Which share of Lu replaced by Sc brings the lattice parameter a of LuMg (CsCl type) to 5.1429 Å, within 0.0080 Å? PBEsol calculations in GPAW 26.7.0 are made at several settings to find out. Runs are available only at 0, 33.3, 66.7 and 100 %.

The first run, at 100 %, gives 5.0299 Å. The starting setting lay at the limit of the range, and its value was below the target. All remaining candidates lay on one side of it. 66.7 % was tried next and gave 5.0841 Å. A straight line through the last two runs reaches the target at about 31 %. The nearest available setting, 33.3 %, gives 5.1381 Å. This is within the tolerance. The search ends after three runs.